Finding the biaxial strain in the (001) plane at which GaN (rock salt) reaches a chosen band gap

Calculations with LDA in CP2K are used to find out which biaxial strain in the (001) plane brings the band gap of GaN (rock salt) to 0.250 eV, to within 0.007 eV. It should be kept in mind that runs are possible only at -4.5, -3, -1.5 and 0 %.

The first run, at 0 %, gives 0.352 eV. Since the first result was too high and it came from the setting at the very end of the range, the search had to move in the only direction left. This led to -1.5 %, which gave 0.305 eV. Following a straight line through the last two points, the target should be reached at about -3.3 %. At -3 %, the closest setting available, the result is 0.251 eV. With this value inside the tolerance, the search is finished.